For TaW6Mo (P2/m) we are looking for the biaxial strain in the (001) plane that gives a strain normal to the plane of -0.8 %, with a tolerance of 0.2 %. The calculations use EAM in LAMMPS. The list of possible settings is short: -2, -1, +1 and +2 %. Nothing outside that list can be run.

Starting at -1 %, we get 0.8 %. Here the physics tells us where to go: a crystal that is stretched in a plane usually gets thinner across it. Our value is too high, so we step to +2 % and get -1.5 %.

From the last two runs, a linear estimate says about +1.1 %. We go to +1 %, as close as we can get, and the result is -0.8 %. Close enough, so no further runs are needed.